Search for the biaxial strain in the (001) plane that brings the volume per atom of Li4NbO4 (I4/m) to 11.247 Å³, within 0.030 Å³. The values are calculated with PET-OMat-S in UPET. Runs can be made only at 0, +1, +2 and +3 %. Settings in between cannot be run.

First run: +1 %, giving 11.074 Å³. Because stretching a crystal usually gives it more volume and the current value is too low, the next setting to try is +3 %. This yields 11.329 Å³.

A straight line through the last two runs reaches the target at about +2.4 %. The nearest available setting is +2 %. It gives 11.193 Å³. The target of 11.247 Å³ sits between two neighbouring settings, +2 % and +3 %. Neither result is within the tolerance. The best available choice is +2 %, which gives 11.193 Å³. A linear estimate places the target at about +2.4 %.